Which pressure gives WSi2 (I4/mmm) a lattice parameter c of 7.8443 Å, within 0.0030 Å? This is determined with PBE in CP2K 2026.2. The settings open to calculation are 0, 1.5, 3, 4.5 and 6 GPa, and no others.

A first run at 0 GPa yields 7.8662 Å.

The current value is too high. It is known that pressure usually shortens the lattice parameters. The next setting is therefore 1.5 GPa, giving 7.8506 Å.

The change was in the right direction but insufficient, so 3 GPa is next: 7.8358 Å.

Between the neighbouring settings 1.5 GPa and 3 GPa the result passes 7.8443 Å without either coming within the tolerance. The nearest result is 7.8506 Å, for 1.5 GPa. A straight line between the two gives the target at about 2.1 GPa.